Using PBEsol in Elk, we determine at which pressure the minimum direct gap of CaMgSO (R3m) comes to 2.27 eV, within 0.01 eV. Calculations are available only at the following settings: 0, 2.5, 5 and 7.5 GPa.

The search starts at 0 GPa, and the value there is 2.10 eV. Run one used an extreme setting and fell short of the target. With only one direction left to try, 5 GPa came next and gave 2.21 eV. The last two results, joined by a straight line, reach the target at about 7.7 GPa. Taking the nearest available setting, 7.5 GPa, gives 2.27 eV. This is close enough to 2.27 eV to stop, after three runs in total.